## Finding the pressure that gives GeAs2Te2S2 (Imm2) the wanted lattice parameter c

In this exercise, the pressure is varied until the lattice parameter c of GeAs2Te2S2 (Imm2) lies within 0.020 Å of 11.143 Å. The lattice parameter c is calculated with PET-MAD-S 1.6 in UPET. Runs can only be set up at the following settings: 0, 1, 2, 3 and 4 GPa.

A first calculation at 3 GPa yields 11.043 Å. So far the result is too low, and it is known that pressure usually shortens the lattice parameters. The search therefore continues with 1 GPa and obtains 11.232 Å. Taking a straight line through the last two points, the target falls at about 1.9 GPa. Running at the nearest setting, 2 GPa, gives 11.133 Å. This result lies within the tolerance, and the search ends here.